This entry searches 9 crystals of space group I4/mmm that contain silicon for a minimum optical phonon frequency of 256.67 cm⁻¹, allowing a deviation of 4.00 cm⁻¹. Each candidate is calculated separately with PBE in CP2K.

The volume per atom of each candidate, known from earlier calculations, is listed in the table below.

| candidate | volume per atom (Å³) |
|---|---|
| ZrSi3 | 16.0 |
| Ni2Si | 12.5 |
| HfSi2 | 16.1 |
| Pd2Si | 15.8 |
| Pt2Si | 15.8 |
| LaPd2Si2 | 18.6 |
| CeCo2Si2 | 15.3 |
| WSi2 | 13.6 |
| YRu2Si2 | 16.8 |

The selection is guided by a trend found earlier for crystals of space group I4/mmm that contain silicon: those with a larger volume per atom tend to have a lower minimum optical phonon frequency. The first calculation concerns LaPd2Si2, and the result is 101.93 cm⁻¹. Since the value is too low, WSi2 is calculated next, its volume per atom (13.6 Å³) being smaller. The result is 254.56 cm⁻¹. The search thus ends with this crystal, whose value matches the target of 256.67 cm⁻¹ within the tolerance.